One at a time, candidates from 10 films that contain ruthenium are calculated with PBEsol in VASP 6.6.1, until one shows a surface energy of 1.93 J/m² within 0.04 J/m².

For each candidate, the mean nearest-neighbour distance is already known from earlier calculations:

```json
[
  {"candidate": "ZnCoRuGe(110)", "crystal structure": "F-43m", "film": "8.2 Å", "mean nearest-neighbour distance (Å)": 2.471},
  {"candidate": "Ga2RhRu(110)", "crystal structure": "Heusler", "film": "6.3 Å", "mean nearest-neighbour distance (Å)": 2.552},
  {"candidate": "IrRuSi4(11-20)", "crystal structure": "R-3m", "film": "3.8 Å", "mean nearest-neighbour distance (Å)": 2.348},
  {"candidate": "NiRuGe2(001)", "crystal structure": "P2_1/m", "film": "6.3 Å", "mean nearest-neighbour distance (Å)": 2.358},
  {"candidate": "Ru2AsP(100)", "crystal structure": "Pmn2_1", "film": "6.4 Å", "mean nearest-neighbour distance (Å)": 2.315},
  {"candidate": "BaRu2As2(101)", "crystal structure": "I4/mmm", "film": "3.9 Å", "mean nearest-neighbour distance (Å)": 2.590},
  {"candidate": "VRuO4(010)", "crystal structure": "P2_1/c", "film": "7.2 Å", "mean nearest-neighbour distance (Å)": 1.839},
  {"candidate": "NiRuSiGe(100)", "crystal structure": "P2_1", "film": "9.3 Å", "mean nearest-neighbour distance (Å)": 2.351},
  {"candidate": "TiRuO4(001)", "crystal structure": "P2_1/c", "film": "9.7 Å", "mean nearest-neighbour distance (Å)": 1.868},
  {"candidate": "TiTaRu2(110)", "crystal structure": "Heusler", "film": "8.8 Å", "mean nearest-neighbour distance (Å)": 2.598}
]
```

Earlier results for films that contain ruthenium show that those with a larger mean nearest-neighbour distance mostly have a higher surface energy. This guides the choice of the next candidate.

The first candidate is IrRuSi4(11-20), with a surface energy of 1.55 J/m². Too low, so TiTaRu2(110) is tried next, with a larger mean nearest-neighbour distance of 2.598 Å. Its result is 2.46 J/m². By a linear estimate from the last two results, the target lies near a mean nearest-neighbour distance of 2.452 Å. The closest remaining candidate is ZnCoRuGe(110) (2.471 Å), which gives 1.83 J/m². A straight line through the last two results puts the target at a mean nearest-neighbour distance of about 2.491 Å. Among the crystals left, Ga2RhRu(110) comes nearest, at 2.552 Å, and gives 1.92 J/m². With this result the target is met, and the search among the crystals is complete.